**W (bcc): setting the lattice parameter a by pressure**

This section looks for the pressure that brings the lattice parameter a of W (bcc) to 3.182 Å within 0.001 Å. Each run is a spline MEAM calculation in LAMMPS. You can pick from 0, 2, 4 and 8 GPa, and no other settings are possible for the runs.

The first setting is 4 GPa, which gives 3.175 Å. We know that pressure usually shortens the lattice parameters. With the current value too low, that points towards 2 GPa, and the run there gives 3.182 Å. This is within the tolerance of the target, so the search stops here.